## On the shear strain between [100] and [001] required for a chosen mean nearest-neighbour distance in AlWS4 (Cmmm)

At which shear strain between [100] and [001] does the mean nearest-neighbour distance of AlWS4 (Cmmm) reach 2.3377 Å, within 0.0010 Å? Calculations with PBEsol in VASP are used to find out. The accessible settings are limited to 0, +1.8, +3.6 and +5.4 %.

Run one is made at 0 % and gives 2.3452 Å.

A value too high at the extreme setting leaves settings on one side only. Of these, +1.8 % comes next. Its result is 2.3378 Å. This meets the tolerance. The search is complete.